Here the pressure serves as the setting to be tuned. The goal is a volume per atom of 13.956 Å³ for Si2GeO6 (C222), within 0.050 Å³, as calculated with PET-OMat-S+D3(BJ) in UPET 0.3.1. The calculations are available only at the following settings: 0, 2, 4, 6 and 8 GPa.

Starting at 0 GPa, the calculation returns 14.692 Å³.

It is known that pressure lowers the volume per atom. With the current value too high, this fixes the side on which the next setting lies. The run at 4 GPa gave 14.193 Å³.

The last two runs suggest, by a linear estimate, a setting of about 5.9 GPa. The closest available one is 6 GPa. It gives 13.957 Å³.

With this result, the target of 13.956 Å³ is met within the tolerance. The search is complete.